In this exercise we ask at which strain along [0001] under uniaxial stress the band gap of Al3GaIn2N6 (P31m) reaches 1.462 eV, within 0.020 eV. We answer the question with RPBE calculations in SIESTA. Before these calculations, all structures were relaxed with a different method, PBE. Only -2.4, -1.2, 0, +1.2 and +2.4 % are available as settings for the runs, and any answer must be chosen from among them.

A first run at +2.4 % gives a value of 1.357 eV. Run one took an extreme setting and fell short. Settings on one side are all that is left. Trying +1.2 % gives 1.467 eV. This lies within the tolerance of the target, so the search ends here. For an exact value of 1.462 eV, interpolation between the runs gives a setting of about +1.25 %.